The question here is which strain along [100] under uniaxial stress brings the transverse strain of SrRuO3 (I4/mcm) to 0.4 %, within 0.1 %. We answer it with SevenNet-0 calculations in SevenNet. The possible settings are -2.4, -1.2, +1.2 and +2.4 %. Runs at other values are not an option.

At +1.2 %, the first calculation comes out at -0.4 %. The value so far is too low. Since a crystal that is stretched in one direction usually shrinks across it, the next setting to try is -2.4 %, which gives 0.9 %. A straight line through the last two runs reaches the target at about -1.0 %. The nearest available setting is -1.2 %, which gives 0.4 %. That is close enough, and the search ends.

For reference, here are all the runs, in the order they were carried out.

| strain (%) | transverse strain (%) |
|---|---|
| 1.2 | -0.4 |
| -2.4 | 0.9 |
| -1.2 | 0.4 |